### Searching crystals that contain platinum for a wanted volume per atom

Among 9 crystals that contain platinum, we looked for one with a volume per atom of 13.9 Å³, within 0.3 Å³. The volume per atom was calculated with PBEsol in VASP, candidate by candidate. We already had the mean atomic mass of all candidates. Here it is.

| candidate | mean atomic mass (u) |
|---|---|
| Co2Pt5RuSi8 (Cm) | 88.69 |
| BePt2Si (Heusler) | 106.81 |
| AuPtGe2 (Pnnm) | 134.33 |
| CoPtSi2 (P4/mmm) | 77.55 |
| Cr2Pt2SnSb (R3m) | 122.44 |
| CoNi4Cu2Pt (P3m1) | 76.98 |
| Ni3Pt (R-3m) | 92.79 |
| Cu5Pt (C2/m) | 85.47 |
| LaPtBi (half-Heusler) | 180.99 |

Earlier results for crystals that contain platinum showed a pattern. Those with a higher mean atomic mass mostly had a larger volume per atom. This guided the choice.

Cr2Pt2SnSb was calculated first. The volume per atom was 19.1 Å³. This was too high. We picked Co2Pt5RuSi8, with a lower mean atomic mass of 88.69 u. The result was 13.8 Å³. Co2Pt5RuSi8 met the target with 13.8 Å³. We stopped after two runs.